The density of AlBN2 (P3m1) depends on the biaxial strain in the (0001) plane. We look for the setting that gives 3.35 g/cm³, within 0.01 g/cm³. Each run uses PBEsol in VASP. We restrict the search to the settings we can compute, which are -3, -2, -1 and 0 %.

The first run, at −1 %, gives 3.40 g/cm³. Our current result is too high. Because stretching a crystal usually lowers its density, we choose 0 % next. That run gives 3.34 g/cm³. This is close enough. We end the search here. Between the runs, exactly 3.35 g/cm³ lies at about −0.17 %.